## Finding a target elastic constant C13 among crystals of three elements

This search goes through 16 crystals of three elements, calculating the elastic constant C13 of each in turn with Stillinger-Weber in LAMMPS, until one reaches 37.3 GPa within 1.0 GPa.

Known values of the volume per atom, from earlier calculations, for each candidate:

| candidate | volume per atom (Å³) |
|---|---|
| Zn3HgTe4 (P3m1) | 29.620 |
| Cd3Te2S (P3m1) | 30.717 |
| Cd4HgSe5 (I-4m2) | 27.774 |
| HgZnTe2 (P3m1) | 30.882 |
| Cd2HgS3 (P3m1) | 24.933 |
| CdHg5Te6 (P31m) | 33.745 |
| Zn2TeSe (P-4m2) | 25.643 |
| Cd4HgTe5 (P3m1) | 33.926 |
| Hg7Se2S5 (R3m) | 25.938 |
| Hg3SeS2 (P31m) | 26.078 |
| Zn5Te2Se3 (R3m) | 25.099 |
| Cd6Se5S (R3) | 27.190 |
| Cd2Hg5S7 (R3m) | 25.050 |
| Zn2TeSe (I-42d) | 25.603 |
| Zn3TeS2 (R3) | 22.921 |
| Zn4TeSe3 (R3m) | 24.297 |

Among crystals of three elements, earlier results show that a larger volume per atom mostly goes with a lower elastic constant C13, and the choice follows this.

Starting with Zn3TeS2 gives 58.1 GPa. That is too high, so a crystal with a larger volume per atom is next: Zn3HgTe4, whose volume per atom is 29.620 Å³. It gives 34.1 GPa. Linear estimate: a volume per atom near 28.727 Å³. The closest remaining candidate is Cd4HgSe5 at 27.774 Å³, which yields 37.9 GPa. That matches the target of 37.3 GPa, so this is the crystal the search was looking for. Total: three runs.